We look for the biaxial strain in the (0001) plane that brings the band gap of PbBi6Te10 (R-3m) to 0.305 eV. A deviation of 0.004 eV is allowed. The method is PBE+D3(BJ), in Quantum ESPRESSO 7.5. The choice of setting is limited to -2.25, -1.5, -0.75 and 0 %.

We begin at −2.25 % and get 0.391 eV.
Run one used an end setting and came out too high. That leaves settings on one side only. Next is −0.75 %, which gives 0.340 eV.
Draw a straight line through the last two results. It meets the target near +0.28 %. So the next run is at 0 %, which gives 0.303 eV.
This is within the tolerance. The search ends.

The table gives every run from above, in the order of calculation.

```
strain (%)  band gap (eV)
−2.25               0.391
−0.75               0.340
0                   0.303
```